Matching a target estimated Vickers hardness within a set of crystals that contain gallium

The aim of this numerical experiment is to find, among 10 crystals that contain gallium, one whose estimated Vickers hardness is 5.33 GPa within 0.06 GPa. The estimated Vickers hardness is calculated with GFN1-xTB in tblite, one candidate at a time.

Values of the bulk modulus from earlier calculations are available for all candidates and are listed below.

| candidate | structure | bulk modulus (GPa) |
|---|---|---|
| Al3GaAs2P2 | Pm | 66.68 |
| Al2Ga6As7N | P3m1 | 61.99 |
| Al2Ga3InAs6 | C222 | 50.71 |
| Al5GaAs2P4 | Cm | 68.13 |
| Al4GaAs5 | Imm2 | 64.59 |
| Ga5SbAs2P2 | R3m | 60.69 |
| AlGa3SbAs3 | Cm | 57.95 |
| Ga5As2P3 | R3m | 63.86 |
| AlGa2As2P | P1 | 44.07 |
| AlGa2P3 | P3m1 | 69.22 |

Among crystals that contain gallium, a higher bulk modulus has in earlier results mostly gone together with a higher estimated Vickers hardness. The search uses this to decide which candidate to try.

1. As the first candidate we take Al2Ga3InAs6. Its estimated Vickers hardness comes out at 3.57 GPa.
2. This is too low, so the next candidate should have a higher bulk modulus. We choose AlGa2P3, whose bulk modulus is 69.22 GPa, and obtain 5.68 GPa.
3. From the last two results on a straight line, the target lies at about 66.15 GPa in bulk modulus. The run on Al3GaAs2P2 (66.68 GPa) gives 5.12 GPa.
4. The straight line through the last two results hits the target near 67.63 GPa in bulk modulus. Of the crystals left, Al5GaAs2P4 is nearest, with 68.13 GPa. It comes out at 5.31 GPa.

That agrees with the target of 5.33 GPa closely enough, so this is the crystal in question, and the search stops.